Using LDA in VASP 6.6.1, we search for the biaxial strain in the (001) plane at which the mean nearest-neighbour distance of TiNi2PdSi4 (Pm) equals 2.3511 Å, give or take 0.0009 Å. Calculations are available only at -3, -2, -1 and 0 %, so the answer has to be one of these settings.

The first run, at 0 %, gives 2.3628 Å.

Because stretching a crystal usually moves its atoms apart and the current value is too high, the search moves to -2 %. The result there is 2.3513 Å. Since this is within the tolerance of the target value, the search is complete after two runs.